Which of 12 films with (001) faces has a surface energy of 0.62 J/m² within 0.05 J/m²? To answer this, the surface energy was calculated candidate by candidate using rigid-ion Morse in LAMMPS.

The candidates and their mean nearest-neighbour distances, as obtained in earlier calculations, are as follows.

| candidate | crystal structure | film | mean nearest-neighbour distance (Å) |
|---|---|---|---|
| Al4GeO8(001) | C2/m | 22.8 Å | 1.75 |
| MgZn2O3(001) | Immm | 9.0 Å | 2.03 |
| SrO(001) | rock salt | 13.0 Å | 2.57 |
| CoO(001) | rock salt | 8.4 Å | 2.12 |
| Ba2SnO4(001) | I4/mmm | 6.6 Å | 2.30 |
| MgTi2O5(001) | Cmcm | 5.1 Å | 1.82 |
| Ba2ZnO3(001) | C2/c | 18.7 Å | 2.19 |
| Si3GeO8(001) | Immm | 9.2 Å | 1.74 |
| MgSnO3(001) | C2/m | 12.0 Å | 1.98 |
| ZrTiO4(001) | I4_1/a | 5.2 Å | 1.87 |
| CaO(001) | rock salt | 7.2 Å | 2.39 |
| SrZrO3(001) | Pnma | 11.5 Å | 2.16 |

Within films with (001) faces, earlier results link a larger mean nearest-neighbour distance to a lower surface energy in most cases. The candidates were chosen on this basis.

The first candidate is CaO(001), with a surface energy of 0.81 J/m².

Too high. Moving to a larger mean nearest-neighbour distance, the next candidate is SrO(001) (2.57 Å), which yields 0.59 J/m².

This crystal meets the criterion, and the search stops here.